We search 10 crystals of space group I4/mcm for a density of states near the Fermi level of 0.454 states/eV per atom, allowing 0.020 states/eV per atom. The candidates are calculated one after another with LAK, using VASP. These calculations use structures that had already been relaxed with PBEsol. We already know the mean atomic mass of each candidate. The values are these:

```
candidate  mean atomic mass (u)
Ta2Co                       140
Ta2Si                       130
CuGe2                        70
SrRuO3                       47
Ta2Be                       124
Zr2Cu                        82
Ta2Ni                       140
MnSn2                        97
Zr2Fe                        79
RuPbO3                       71
```

In crystals of space group I4/mcm, as earlier results show, the density of states near the Fermi level is mostly higher where the mean atomic mass is higher. This points to which candidate to take.

Our first choice is Ta2Ni, and its density of states near the Fermi level is 0.775 states/eV per atom. The value exceeds the target, which points to a crystal with a lower mean atomic mass. MnSn2 has 97 u, and its calculation gives 0.461 states/eV per atom. The search is therefore complete after two runs, and this crystal is the answer.